This entry determines the thickness of a hydrogen-capped film with (10-10) faces at which the electron affinity of GeC (wurtzite) reaches 1.45 eV, within 0.01 eV, using HSE06@PBE calculations in GPAW. The geometries used here come from an earlier relaxation with PBE. Runs exist for 8.4, 11.3, 14.1 and 16.9 Å only.

A first calculation at 16.9 Å returns 1.47 eV. Too high a value at the very first setting, which lies at one end of the range, leaves settings on one side only. Of these, 14.1 Å is tried next and gives 1.45 eV. With that, the result lies within the tolerance, and the search stops after two runs.